**Finding the strain along [11-20] under uniaxial stress that gave CoAg (WC type) a set mean nearest-neighbour distance**

Goal: a mean nearest-neighbour distance of 2.58 Å (within 0.01 Å) for CoAg (WC type), to be reached by adjusting the strain along [11-20] under uniaxial stress. All runs used LDA in VASP. Settings available for the runs: -3.6, -2.4, -1.2 and 0 %. Nothing in between could be run.

The series began at 0 %, with a result of 2.64 Å. So far the result was too high. It is known that stretching a crystal usually moves its atoms apart. On that basis -1.2 % was chosen next. It gave 2.61 Å. The last two results, joined by a straight line, put the target near -2.4 %. The next run was at -2.4 %, the closest available, and gave 2.58 Å. That met the target within the tolerance. The search was closed after three runs.